The aim is to find the biaxial strain in the (100) plane at which Si3GeO8 (C2/m) has a mean nearest-neighbour distance of 1.7900 Å, to within 0.0010 Å. Runs are made with PBEsol in VASP. The available settings are -1, -0.5, 0, +0.5 and +1 %. Runs at other values are not possible.

Run 1 is at 0 %. It gives 1.7796 Å. So far the result is too low. From physics we know that stretching a crystal usually moves its atoms apart. Following that, the next run is at +1 %, which gives 1.7897 Å. Since this lies within the tolerance, the setting is accepted and the search ends.